At which biaxial strain in the (001) plane does CoCu2Ag (C2/m) reach a volume per atom of 13.469 Å³, within 0.010 Å³? We settle this with PBE calculations done in VASP 6.6.1. Only the settings 0, +1, +2 and +3 % are available for runs.

At 0 %, the starting point, the result is 13.293 Å³.

Our current value was too low. Physics helps here: stretching a crystal usually gives it more volume. That fixes the side of the next setting, +1 %, and the run there gave 13.382 Å³.

Drawing a straight line through the last two results puts the target at roughly +2.0 %. The next run was therefore at +2 %, the nearest available setting, and gives 13.471 Å³.

This result is inside the tolerance, so the search is complete.